Mean nearest-neighbour distance of CuSn (NiAs type) as a function of share of Cu replaced by Au

Sought: the share of Cu replaced by Au that gives CuSn (NiAs type) a mean nearest-neighbour distance of 2.68 Å, within 0.01 Å. All runs were made with PET-MAD-S 1.6 in UPET 0.3.1. No settings other than 0, 25, 50, 75 and 100 % were considered in the calculations.

The first run, at 100 %, gives 2.84 Å. The extreme setting used first gave too high a value. Consequently, only the settings on one side were left to be tried, and the run with 75 % followed, yielding 2.73 Å.

Continuing in the same direction, a run at 25 % is made, as the last step fell short. It yields 2.62 Å. A linear estimate through the last two results gives about 52 %. The closest available setting, 50 %, is used next and yields 2.68 Å. This value lies within the tolerance, so the search was concluded after four runs.